For SiC (zinc blende), we search for the shear strain between [110] and [001] that gives a minimum direct gap of 4.11 eV within 0.02 eV, calculating each setting with PBEsol in VASP 6.6.1. Keep in mind that calculations are available only at 0, +1.5, +3 and +4.5 %, so the answer has to be one of these settings.

A first run at 0 % gives 4.44 eV. Result of the first run, at an extreme setting: too high. Settings on one side are therefore excluded, and +1.5 % is run next. It gives 4.34 eV. The linear estimate through the last two runs is about +4.9 %. At +4.5 %, the nearest setting available, the result is 4.10 eV. That is close enough to the target of 4.11 eV, and the search ends after three runs.